# Finding a crystal with a chosen Debye temperature among crystals that contain fluorine

Which of these 10 crystals that contain fluorine has a Debye temperature of 252 K, to within 10 K? To find out, we calculate the Debye temperature for one candidate at a time, using PET-MAD-S 1.6+D3(BJ) in UPET. The following table gives one value per candidate: its mean nearest-neighbour distance, as found in earlier calculations.

```
candidate   structure  mean nearest-neighbour distance (Å)
NaYF4            R-3m                                 2.25
Cs3Cd2PbF9      P-3m1                                 2.43
Na2LiF3          Immm                                 2.14
ScNbF8           Amm2                                 1.95
Sc2In2N3F3         C2                                 2.08
Al2InF9        P4/mmm                                 1.86
BaZnPF         P4/nmm                                 2.54
BaLiTeF        P4/nmm                                 2.71
BaZnAsF        P4/nmm                                 2.59
YSc2F9          P-3m1                                 2.02
```

Let us use what is already known about crystals that contain fluorine. For these crystals, earlier results show that a larger mean nearest-neighbour distance mostly comes with a lower Debye temperature, and this helps us decide which candidate to try. Our first choice is BaZnAsF, and the calculation gives 277 K. The result is above the target. Moving to a larger mean nearest-neighbour distance leads to BaLiTeF, whose mean nearest-neighbour distance is 2.71 Å. The calculation gives 259 K. This falls within the tolerance, so the search is complete after two runs, and this crystal is our answer.